This section searches 15 crystals of two elements for a maximum zone-centre phonon frequency without LO shift of 342.93 cm⁻¹, with a tolerance of 20.00 cm⁻¹. The calculations use PET-OMat-S in UPET 0.3.1 and proceed candidate by candidate.

The table below lists the mean atomic masses of the candidates, which are already known.

```
candidate           mean atomic mass (u)
NbO2 (P4_2/mnm)                     41.6
Mg2Nb (Fddd)                        47.2
MgO (zinc blende)                   20.2
SiGe2 (P3m1)                        57.8
CoNi3 (Cu3Au type)                  58.8
TiMo (Cmmm)                         71.9
VF2 (rutile)                        29.6
Si9C (Cm)                           26.5
AlRu (CsCl type)                    64.0
OsSi (P2_13)                       109.2
Ge3Sn (P2/m)                        84.1
AlRh (WC type)                      64.9
Al3Rh (P-6m2)                       46.0
LaGe2 (P6/mmm)                      94.7
CuAg (P3m1)                         85.7
```

Among crystals of two elements, a higher mean atomic mass has in earlier results mostly gone together with a lower maximum zone-centre phonon frequency without LO shift. The search draws on this tendency.

Starting with MgO, we obtain 488.98 cm⁻¹. The result exceeds the target. We therefore turn to Al3Rh, whose mean atomic mass of 46.0 u is higher. Its value is 338.42 cm⁻¹. The result falls within the tolerance around the target. This crystal is therefore the one looked for, found after two runs.